## Birefringence of SiC (R3m) as a function of biaxial strain in the (0001) plane

We search for the biaxial strain in the (0001) plane that brings the birefringence of SiC (R3m) to 0.080 ± 0.003, using PBEsol in the unnamed code. Calculations are available only at -1.6, -0.8, 0, +0.8 and +1.6 %.

The first run, at 0 %, gives 0.054. The result falls short of the target. A run at +0.8 % shows which way to move, giving 0.041. A straight line through the two latest results crosses the target at roughly −1.60 %. With −1.6 % as the nearest available setting, the run gives 0.080. That matches the target of 0.080 within the tolerance, and the search stops here.